# How to set the biaxial strain in the (100) plane so that TaCo2Rh (P4/mmm) reaches a chosen density

To find the biaxial strain in the (100) plane that brings the density of TaCo2Rh (P4/mmm) to 13.57 g/cm³ (within 0.02 g/cm³), I ran a series of r2SCAN calculations with VASP 6.6.1. You can't pick an arbitrary value here. Runs are possible only at -3, -2, -1 and 0 %.

The run at 0 % is the starting point, and it yields 13.14 g/cm³.

The value so far is too low. Since stretching a crystal usually lowers its density, the next setting to try is -2 %, and that gives 13.43 g/cm³.

The linear estimate through the last two runs is about -3.0 %. Running the nearest setting, -3 %, gives 13.57 g/cm³.

The result is within the tolerance around the target, which ends the search after three runs.